Question: at which biaxial strain in the (001) plane does the in-plane stress of GeO2 (rutile) reach 6.695 GPa, within 1.000 GPa? The answer is obtained from rigid-ion Morse calculations in LAMMPS 22 Jul 2025. Calculations are available only at -3, -1.5, +1.5 and +3 %.

The first run, at +3 %, gives 12.177 GPa. It is known that more stretching needs more tensile stress. As the value so far is too high, the search continued with -1.5 %. The result was -8.185 GPa. By a linear estimate from the two latest runs, the target lies at about +1.8 %. The run is made at +1.5 %, the nearest possible setting, and gives 6.803 GPa. This satisfies the tolerance for the target value 6.695 GPa, and the search ends after three runs.

Complete list of runs, in order of execution:

```
strain (%)  in-plane stress (GPa)
3                          12.177
-1.5                       -8.185
1.5                         6.803
```